Problem: determine the biaxial strain in the (100) plane that gives Sr2TiNbO6 (P4/mmm) a density of 5.381 g/cm³ ± 0.008 g/cm³. Method: PBEsol, as run in SIESTA 5.4.2. The admissible settings are 0, +0.8, +1.6 and +2.4 %, and no values between them are computed.

At 0 %, the starting point, the result is 5.487 g/cm³. The value so far is too high. Since stretching a crystal usually lowers its density, the next setting is +0.8 %, which gives 5.432 g/cm³. A straight line through the last two points puts the target near +1.54 %. We run at +1.6 %, the nearest available setting, and obtain 5.378 g/cm³. This agrees with the target of 5.381 g/cm³ to within the tolerance, which ends the search after three runs.

In order of execution, the runs described above are as follows.

| strain (%) | density (g/cm³) |
|---|---|
| 0 | 5.487 |
| 0.8 | 5.432 |
| 1.6 | 5.378 |